BaSrZrTiO6 (F-43m): finding the biaxial strain in the (001) plane that gives the wanted strain normal to the plane

Here we look for a biaxial strain in the (001) plane that brings the strain normal to the plane of BaSrZrTiO6 (F-43m) to -1.27 %. The tolerance is 0.10 %. The runs use MACE-MPA-0 in MACE 0.3.16. The calculations can be done at -2, -1, +1 and +2 %. No other settings are available.

We start at -1 %. The result is 0.68 %. With the value too high, we look to what we know: a crystal that is stretched in a plane usually gets thinner across it. This points to +2 %, which gives -1.24 %. That falls within the tolerance. We are done after two runs.